Identifying one of the crystals of space group Pnma that contain phosphorus with a specified shear modulus

Among 8 crystals of space group Pnma that contain phosphorus, a crystal with a shear modulus of 64.67 GPa is sought, within a tolerance of 4.00 GPa. Each candidate is calculated in turn, with PET-OMat-S in UPET. The table below lists the formation energy of the candidates, taken from previous calculations.

\begin{tabular}{lr}
\hline
candidate & formation energy (eV/atom) \\
\hline
LiNiP & -0.694 \\
NiReP & -0.263 \\
AgPSe & -0.060 \\
NiAgP & -0.132 \\
CoReP & -0.356 \\
CrP & -0.565 \\
ThP2 & -1.113 \\
CuPSe & -0.140 \\
\hline
\end{tabular}

In earlier work on crystals of space group Pnma that contain phosphorus, crystals with a higher formation energy have mostly shown a lower shear modulus. The next candidate is chosen with this in mind. First, LiNiP was calculated, giving 54.53 GPa. As the value is too low, the search moved to a lower formation energy, choosing ThP2 (−1.113 eV/atom). The calculation gave 62.24 GPa. This identifies the crystal in question, and no further candidates were examined.